# Finding the strain along [010] under uniaxial stress that gives IrMo (Pmma) a chosen uniaxial stress

We seek the strain along [010] under uniaxial stress at which IrMo (Pmma) has a uniaxial stress of −4.60 GPa, to within 0.40 GPa, and determine it with SevenNet-0 calculations in SevenNet. For this question the available settings are -2, -1, +1 and +2 %, and the answer must be drawn from among them.

A first calculation at +2 % yields 3.63 GPa. It helps here to recall that more stretching needs more tensile stress. The value obtained so far is too high, so the next run uses +1 %, on the side this indicates, and yields 2.06 GPa. This is closer, but not yet close enough. Going further in the same direction, to −1 %, we obtain −2.18 GPa. A straight line through the last two points meets the target at about −2.1 %. The nearest available setting, −2 %, yields −4.87 GPa. This is close enough to the target, and no further run is needed.

The table below lists every run described above, in the order in which it was made.

| strain (%) | uniaxial stress (GPa) |
|---|---|
| 2 | 3.63 |
| 1 | 2.06 |
| −1 | −2.18 |
| −2 | −4.87 |